The pressure at which the mean nearest-neighbour distance of Al2CoRu (P4/mmm) reaches 2.5204 Å, within 0.0020 Å, was sought by calculations at the PBE level with GPAW. The accessible settings are restricted to 0, 3, 6 and 9 GPa, and no runs are possible at any other value.

The search was started at 0 GPa. The result was 2.5331 Å. So far the result is too high. It is known that pressure usually brings the atoms closer together. Accordingly, 3 GPa is chosen as the next setting, and 2.5194 Å is obtained. The tolerance is met, and the search is concluded with two runs in total. By interpolation between the runs, exactly 2.5204 Å would be reached at about 2.78 GPa.